At which share of Se replaced by S does the volume per atom of Ge3Sb2Te3Se3 (Cm) come to 28.9 Å³? The tolerance is 0.1 Å³. Runs are done with PET-MAD-S 1.6 in UPET. Calculations can be done for 0, 33.3, 66.7 and 100 % and for no other settings.

At 0 %, the first calculation gives 29.3 Å³. Run one was at an extreme setting. The value was above the target. Only one direction is left to search. 33.3 % was tried next. Result: 29.1 Å³. The last two points on a straight line give about 67 % for the target. The run goes to 66.7 %, the nearest option, and gives 28.9 Å³. The value is within the tolerance. The target was 28.9 Å³. Runs made: three runs.

Below is the full list of runs, kept in the order they were made.

| share replaced (%) | volume per atom (Å³) |
|---|---|
| 0 | 29.3 |
| 33.3 | 29.1 |
| 66.7 | 28.9 |